Calculations with PBE in FLEUR MaX-R8.1 are used to identify which of 8 crystals that contain barium reaches a density of states near the Fermi level of 0.64 states/eV per atom, within 0.03 states/eV per atom, by taking the candidates one at a time. Before these calculations, the crystal structures had been relaxed with a different method, namely PBEsol.

The following table gives the known mean atomic mass of each candidate.

```
candidate  structure  mean atomic mass (u)
BaLu2Zr        P-6m2                   145
BaCdSn2         Amm2                   122
BaInAg2         R-3m                   117
Ba3Hf3Al2      P-4m2                   125
BaAlAg2         R-3m                    95
BaGaAg2         R-3m                   106
BaIn2AgIr       I4mm                   133
BaFe2AsP        I4mm                    71
```

Since earlier results for crystals that contain barium show that a higher mean atomic mass mostly goes with a higher density of states near the Fermi level, the mean atomic mass of each candidate serves as a guide in choosing which one to try.

1. The first candidate is BaFe2AsP, and its density of states near the Fermi level comes out as 0.56 states/eV per atom.
2. Since the value lies below the target, we turn to a crystal with a higher mean atomic mass, namely BaGaAg2 with 106 u, and obtain 0.55 states/eV per atom.
3. The result for BaGaAg2 moved away from the target, against the rule of thumb, so the mean atomic mass is clearly not all that counts. The search continues nonetheless. Being below the target, the result points toward a higher mean atomic mass, so we calculate BaInAg2 (117 u) and find 0.63 states/eV per atom.

This crystal is therefore the one the search was looking for.